**Picking one of the crystals that contain magnesium by its band gap**

We have 9 crystals that contain magnesium. We want one with a band gap of 1.9 eV, give or take 0.1 eV. Each candidate is calculated separately with PBEsol in VASP 6.6.1. The next table shows one known value per candidate. It is the mean nearest-neighbour distance, taken from earlier calculations.

```
candidate             mean nearest-neighbour distance (Å)
LiMgAuSn (F-43m)                                    2.858
Ca2Mg4Te3S3 (C2/m)                                  2.703
MgV2O6 (Amm2)                                       1.755
Mg4HfSiO8 (F-43m)                                   1.870
Mg3SeS2 (Immm)                                      2.593
Mg3SiO (Imma)                                       2.242
Mg2Ni (antifluorite)                                2.630
MgHgSe2 (Pm)                                        2.592
MgTiAl2O6 (R-3)                                     1.874
```

We can use earlier results for crystals that contain magnesium. In these, a larger mean nearest-neighbour distance usually comes with a smaller band gap. So the mean nearest-neighbour distance helps us choose.

Our first choice is Mg3SiO. For it we obtain 0.0 eV. The target is higher than this. We move to a crystal with a smaller mean nearest-neighbour distance. That is MgV2O6, at 1.755 Å. The result is 1.9 eV. This is the crystal we were looking for. The search stops here.